## Which of the crystals of space group Cm that contain arsenic had the band gap we wanted

Among 13 crystals of space group Cm that contain arsenic, we looked for a crystal whose band gap came to 1.438 eV, to within 0.060 eV, running HSE06 in VASP for one candidate at a time. All the crystal structures had been relaxed beforehand with PBEsol, and those were the structures the calculations used.

This was the mean atomic mass we already knew for each candidate:

\begin{tabular}{lr}
\hline
candidate & mean atomic mass (u) \\
\hline
Ga3In3As5P & 80 \\
In5As2P3 & 82 \\
Ga2In4Sb2AsP3 & 84 \\
AlGaInAs3 & 73 \\
Al2Ga2Sb3As & 79 \\
In2AsP & 84 \\
Al4AsP3 & 34 \\
Al3In5As4P4 & 67 \\
Zn3Al3As2PS3 & 46 \\
Al6SbAs3P2 & 48 \\
AlGa2AsP2 & 51 \\
Al3Ga3SbAs3P2 & 58 \\
Al6SbAs4P & 51 \\
\hline
\end{tabular}

Earlier work on crystals of space group Cm that contain arsenic had shown that a higher mean atomic mass mostly meant a smaller band gap, so we chose accordingly. Our first calculation was for AlGa2AsP2 and gave a band gap of 2.144 eV. It was too high, so we went for a crystal with a higher mean atomic mass. That was AlGaInAs3, at 73 u, and it came out at 1.425 eV. That result met the target, and we were done after two runs.